So for TiNbGe2 (Cmmm), we're looking for the biaxial strain in the (001) plane where the density comes out at 7.314 g/cm³, within 0.006 g/cm³. The runs are r2SCAN, done in VASP. We can't pick any setting we like. We can run at -1.5, -1, -0.5 and 0 %, and only there.

The first run is at -1.5 %, and it gives 7.355 g/cm³. Our value is too high. Because stretching a crystal usually lowers its density, the next step is -1 %. It gives 7.316 g/cm³. That is close enough to 7.314 g/cm³. The search is done after two runs.